**Reaching a target mean nearest-neighbour distance in Si2N2O (Cmc2_1) by adjusting the biaxial strain in the (010) plane**

Using PBE+D4 in CP2K, we look for the biaxial strain in the (010) plane that brings the mean nearest-neighbour distance of Si2N2O (Cmc2_1) to 1.692 Å, with a tolerance of 0.001 Å. The available settings are limited to 0, +1.2, +2.4 and +3.6 %.

We start at 0 % and get 1.672 Å.
Our current value is too low, and stretching a crystal usually moves its atoms apart. The search therefore moves to +1.2 %, which gives 1.678 Å.
From a straight line through the previous two runs, the estimate is about +4.0 %. The next run is at +3.6 %, as near to it as we can get, giving 1.692 Å.
This lies within the tolerance around the target of 1.692 Å, and the search stops after three runs.

For reference, here are all of these runs again, in the order they were carried out.

| strain (%) | mean nearest-neighbour distance (Å) |
|---|---|
| 0 | 1.672 |
| 1.2 | 1.678 |
| 3.6 | 1.692 |